At which pressure does the minimum optical phonon frequency of ZrO2 (P4_2/nmc) come to 102.46 cm⁻¹, within a tolerance of 2.00 cm⁻¹? Calculations with PBE, carried out in Quantum ESPRESSO, are used to answer this. Runs were possible at 0, 2, 4 and 6 GPa only, and the discussion below is confined to these settings.

As a starting point, the calculation at 0 GPa gives 75.06 cm⁻¹. The value obtained at the extreme setting used first is too low. This leaves only the settings on one side to be examined, beginning with 2 GPa, for which the calculation gives 89.03 cm⁻¹. From the last two runs, a linear estimate gives about 3.9 GPa. Of the available settings, 4 GPa lies closest, and it yields 102.61 cm⁻¹. As this value is within the tolerance of the target, the search is concluded, having required three runs in total.